We search among 16 crystals that contain tellurium for one whose effective hole mass equals 0.13 mₑ to within 0.02 mₑ. Each candidate is calculated in turn, using PBEsol in Quantum ESPRESSO. Earlier calculations give the band gap of each candidate, and these values are listed in the table below.

| candidate | structure | band gap (eV) |
|---|---|---|
| Al2CdTe4 | I-4 | 1.63 |
| Zn5TeSe4 | Imm2 | 0.87 |
| Zn5CdTe6 | P31m | 1.11 |
| Mg6Te5Se | Cm | 2.18 |
| Cd4Te3S | Cm | 0.30 |
| Be4TeSe3 | P-43m | 1.86 |
| LiIn2AgTe4 | I-4 | 0.81 |
| Ge4SnTe4S | R3m | 0.38 |
| GaCuTe2 | I-42d | 0.34 |
| Mg4TeSe3 | P3m1 | 1.59 |
| ZnCd2Te2Se | P3m1 | 0.32 |
| Zn5Te4Se | R3m | 0.69 |
| KScTe2 | R-3m | 0.63 |
| Zn3Cd2Te5 | R3m | 0.77 |
| AlAgTe2 | P-4m2 | 0.54 |
| KHgTe | C2/m | 0.42 |

Earlier results for crystals that contain tellurium show that those with a larger band gap mostly have a larger effective hole mass as well. This trend guides the choice of which candidate to try next.

The search begins with Zn5Te4Se, which yields 0.19 mₑ.

Because the last value is too high, the next candidate should have a smaller band gap. KHgTe, at 0.42 eV, is chosen and yields 0.72 mₑ.

The calculation for KHgTe goes against the rule of thumb, since the result moved away from the target. Other factors besides the band gap matter, but we continue the search. Being above the target, the result points toward a smaller band gap, so we calculate Cd4Te3S (0.30 eV) and find 0.14 mₑ.

This is within the tolerance around the target of 0.13 mₑ, so the crystal sought has been found.